## Searching crystals of three elements for a wanted maximum zone-centre phonon frequency without LO shift

The task is to find a crystal with a maximum zone-centre phonon frequency without LO shift of 174 cm⁻¹ among 13 crystals of three elements. A result within 20 cm⁻¹ counts. We run LDA in VASP, one candidate at a time.

We already know the volume per atom of every candidate from earlier calculations. Here they are.

```
candidate          volume per atom (Å³)
Li6ZnCl8 (Fm-3m)                  16.35
InPt2As (Pmn2_1)                  17.45
ZnHg2Te3 (Imm2)                   31.26
ScCd3C (Pm-3m)                    18.62
MgZnO2 (R-3m)                      9.22
AgAuS (Cmcm)                      18.89
MgZn2S3 (P3m1)                    19.71
NbMoN2 (P6_3/mmc)                 10.04
NaCoO2 (R-3m)                      8.92
TaNbP2 (Imm2)                     15.32
HfSiC2 (P3m1)                     12.73
AlGa2N3 (P-3m1)                    8.83
TaSbO5 (Pm)                       13.53
```

For crystals of three elements, past results show a trend. When the volume per atom is larger, the maximum zone-centre phonon frequency without LO shift is mostly lower. We let this guide the search. Candidate one is AgAuS, with a result of 301 cm⁻¹. Since the value exceeds the target, the next candidate should have a larger volume per atom. This is MgZn2S3, at 19.71 Å³, which yields 390 cm⁻¹. Against expectation, MgZn2S3 moved us away from the target. The volume per atom does not settle everything. We continue the search. Since the value exceeds the target, the next candidate should have a larger volume per atom. This is ZnHg2Te3, at 31.26 Å³, which yields 184 cm⁻¹. This crystal meets the target, 174 cm⁻¹, and we stop after three runs.